Using PBEsol in Quantum ESPRESSO 7.5, we look for the strain along [0001] under uniaxial stress that brings the mean nearest-neighbour distance of ScN (P6_3/mmc) to 2.1374 Å, allowing a tolerance of 0.0009 Å. No settings other than -3, -2, -1 and 0 % were considered in the runs.

The first run, at 0 %, gives 2.1309 Å. A value that is too low at the very end of the range leaves only one direction open. The search accordingly moves to −2 %, where the result is 2.1404 Å. A linear estimate from the last two results places the target near −1.4 %. We therefore run at −1 %, the closest available setting, and obtain 2.1358 Å. The search ends without a suitable setting. The target, 2.1374 Å, falls between the results for −2 % and −1 %, two adjacent settings, and neither lies within the tolerance. The nearer result is that of −1 %, at 2.1358 Å. Interpolating linearly between them suggests the target would be reached near −1.3 %.

The runs discussed so far are gathered below, arranged in the sequence in which they were performed.

| strain (%) | mean nearest-neighbour distance (Å) |
|---|---|
| 0 | 2.1309 |
| −2 | 2.1404 |
| −1 | 2.1358 |